Search over strain along [001] under uniaxial stress for a target transverse strain in GaIn3P4 (Cm)

The target is a transverse strain of −0.129 % ± 0.030 % for GaIn3P4 (Cm). The strain along [001] under uniaxial stress is varied, and each setting is evaluated with r2SCAN in VASP. Calculations are available only at -1, -0.5, +0.5 and +1 %.

The search was started at −0.5 %, where a value of 0.132 % was obtained. As the result is too high and a crystal that is stretched in one direction usually shrinks across it, the search was moved accordingly. With +0.5 %, −0.123 % was obtained. With this result inside the tolerance, the search was concluded after two runs.